Among 9 crystals that contain barium, one is sought whose bulk modulus equals 114 GPa to within 4 GPa. Candidates are calculated in turn with PBEsol, using the unnamed code.

The table below gives, for each candidate, the formation energy obtained in earlier calculations.

```
candidate                  formation energy (eV/atom)
Ba2SrO3 (Cmcm)                                 −2.627
CsBaI3 (cubic perovskite)                      −1.811
Ba5Ta2Nb2O15 (P-3m1)                           −3.076
BaSrRh4Ge4 (C2/m)                              −0.780
Ba2AgSbO6 (I4/m)                               −1.781
BaW2S6 (C2/m)                                  −0.881
BaSrAgSbO6 (I-4)                               −1.782
Ba3Hf2SnO9 (P4/mmm)                            −3.060
BaNaZr2O6 (P4/mmm)                             −2.882
```

The selection is guided by a trend found earlier for crystals that contain barium: those with a higher formation energy tend to have a lower bulk modulus.

1. Starting with Ba3Hf2SnO9, one obtains a bulk modulus of 164 GPa.
2. Since the value is too high, BaSrAgSbO6 is calculated next, its formation energy (−1.782 eV/atom) being higher. The result is 116 GPa.

This crystal is the one sought, and the search concludes after two runs.